Crystals that contain aluminium with a given band gap

For 14 crystals that contain aluminium, the question is which one has a band gap of 1.93 eV within 0.20 eV. Runs use TPSS with Quantum ESPRESSO, one crystal at a time. The crystal structures were relaxed beforehand with PBEsol.

The mean atomic mass is already known for each candidate:

| candidate | mean atomic mass (u) |
|---|---|
| AlRu (CsCl type) | 64.0 |
| Al2CoIr (P4/mmm) | 76.3 |
| YSc4AlN6 (Pm) | 31.6 |
| Ti3AlN (Pm-3m) | 36.9 |
| Al5BN6 (R3) | 19.1 |
| BaAlBO3F2 (P-62c) | 32.6 |
| LaYAl2O6 (P4/mmm) | 37.8 |
| Al2CoNi (P4/mmm) | 42.9 |
| AlCuO2 (P6_3/mmc) | 30.6 |
| CsAlO2 (Fd-3m) | 48.0 |
| ZnAl2S4 (spinel) | 35.4 |
| Zr2Al (I4/mcm) | 69.8 |
| AlRh (CsCl type) | 64.9 |
| BaAlPO3F2 (P-62c) | 35.2 |

The candidates are crystals that contain aluminium. Earlier results for crystals that contain aluminium indicate that a higher mean atomic mass mostly comes with a smaller band gap, and this guides which candidate is tried.

1. Starting with YSc4AlN6, the calculated band gap is 0.23 eV.
2. The next candidate, Al5BN6, has a lower mean atomic mass of 19.1 u and gives 4.50 eV.
3. By linear estimate from the last two results, the target lies near a mean atomic mass of 26.6 u. The closest remaining candidate, AlCuO2 at 30.6 u, gives 2.06 eV.

The search stops here, since this crystal meets the target. Total: three runs.